Search among crystals of space group P3m1 for a target minimum direct gap

Which of 14 crystals of space group P3m1 has a minimum direct gap of 2.09 eV, within 0.10 eV? The minimum direct gap is calculated with HSE06@PBE in GPAW 26.7.0, one candidate at a time. These calculations use geometries relaxed earlier with LDA.

Before starting, the mean atomic mass of each crystal is available, as follows.

```
candidate,mean atomic mass (u)
Zn5HgTe6,108
Si7GeC8,23
Zn2TeSe,84
AlGaSbP,62
Al4GaInN6,31
Cd6SeS5,76
GaAlSb2,85
Al5InN6,28
Zn8Te2Se3S3,69
Mg3ZnO4,25
HfSiC2,58
MgCdS2,50
Ga3As2P,65
MgZn2CdO4,41
```

In earlier results for crystals of space group P3m1, a smaller minimum direct gap was mostly found together with a higher mean atomic mass. This steers the choice.

Started with Zn5HgTe6. Its minimum direct gap comes out at 1.52 eV.

Result below target. Next candidate GaAlSb2, whose mean atomic mass of 85 u is lower. It gives 0.83 eV.

The result for GaAlSb2 runs counter to the rule and away from the target, which shows the mean atomic mass is not all that matters. The search goes on. Since the last result is too low, tried MgCdS2 (a lower mean atomic mass, 50 u) and got 3.10 eV.

The last two results, joined by a straight line, meet the target at a mean atomic mass of about 66 u. Of the remaining crystals, Ga3As2P (65 u) is closest. It gives 1.76 eV.

From a linear estimate the target should lie at a mean atomic mass of about 61 u. The nearest candidate still untried is AlGaSbP, at 62 u, which gives 0.95 eV.

Against the rule of thumb, AlGaSbP ends up further from the target. Evidently the mean atomic mass alone does not decide it. Continuing the search. Since the last result is too low, tried HfSiC2 (a lower mean atomic mass, 58 u) and got 2.07 eV.

This crystal meets the target of 2.09 eV. Search ended after six runs.